# Volume per atom of SnO2 (rutile) as a function of biaxial strain in the (100) plane

This section determines the biaxial strain in the (100) plane for which the volume per atom of SnO2 (rutile) is 12.06 Å³ within 0.01 Å³. All runs use PBEsol in VASP. Runs are available at -2.25, -1.5, -0.75 and 0 % and at no intermediate or further settings.

The first calculation is done at 0 % and gives 12.21 Å³. It is known that stretching a crystal usually gives it more volume. With the current value too high, this points to -1.5 % as the next setting. The run gave 12.09 Å³.

Since the value moved toward the target but did not reach it, the next run is at -2.25 %, further in the same direction. It gives 12.02 Å³. Neither -2.25 % nor -1.5 % gives a result within the tolerance, although 12.06 Å³ lies between the two, and no setting lies between them. Of the two, -1.5 % is closer, with 12.09 Å³. A linear estimate puts the target at about -1.82 %.